The task is to determine at which biaxial strain in the (001) plane the minimum direct gap of Mg3As2 (Pn-3m) comes to 1.072 eV within 0.010 eV. Each run is an r2SCAN calculation in the unnamed code. We are restricted to the settings 0, +0.8, +1.6 and +2.4 %, and no other runs can be performed.

At 0 %, the starting point, the result is 1.367 eV. The first run sat at the very edge of the available settings, and its value came out too high. That leaves only one direction in which to move, so the next run uses +0.8 %. The result is 1.275 eV. Drawing a straight line through the last two results, we expect the target near +2.57 %. We therefore run at +2.4 %, the closest setting available, and obtain 1.073 eV. This falls within the tolerance, and with it the search ends after three runs in all.